The search covers 10 crystals of space group I-4m2 that contain sulfur, looking for a band gap of 2.19 eV within 0.06 eV, and each candidate is calculated individually with mBJ in VASP. Before these calculations, all structures had been relaxed with PBE. For all candidates the mean atomic mass is known in advance, as shown in the following table.

```
candidate   mean atomic mass (u)
RbMg2AsS                      48
Mg5TeSe2S2                    47
KMg2AsS                       39
Cd5TeSe2S2                    91
RbCd2AsS                      83
LuAgSO                        83
GeSb2S4                       63
RbMnCuS2                      54
YAgSO                         61
Zn5TeSe2S2                    68
```

The choice of candidates is guided by earlier results for crystals of space group I-4m2 that contain sulfur, in which a higher mean atomic mass has mostly gone together with a smaller band gap. First up is GeSb2S4, with a result of 0.00 eV. The value falls short, so the next choice is KMg2AsS, whose mean atomic mass of 39 u is lower. Its result is 2.16 eV. This is the one we were after, which ends the search after two runs.